## Among crystals of space group P-4, one crystal with the wanted formation energy

Calculations with PBEsol in VASP are used to identify which of 13 crystals of space group P-4 reaches a formation energy of -2.86 eV/atom, within 0.10 eV/atom. The candidates are treated one at a time.

The following table gives the mean nearest-neighbour distance for every candidate, taken from earlier calculations.

```
candidate       mean nearest-neighbour distance (Å)
Sr3CaHf2Sn2O12                                 2.15
AlAgSeS                                        2.37
Si3SnSe8                                       2.31
La2Y2Sc3AlO12                                  2.06
Na6AsPSe8                                      2.54
TaNb2AsO10                                     1.78
Ta3VS10                                        2.21
ZnSiAsP                                        2.32
NaLi3Ga4S8                                     2.33
ZrSnSe2S2                                      2.47
ZnSnAsP                                        2.43
TiSi3O8                                        1.64
ZnCu2SnSe2S2                                   2.34
```

Among crystals of space group P-4, previous calculations indicate that a larger mean nearest-neighbour distance usually goes with a higher formation energy. This trend informs which candidate to examine next.

Beginning with TaNb2AsO10, the formation energy is found to be -2.35 eV/atom. Since the value is too high, the next candidate should have a smaller mean nearest-neighbour distance. TiSi3O8, with 1.64 Å, gives -2.91 eV/atom. This crystal is therefore the one sought, and the search ends here.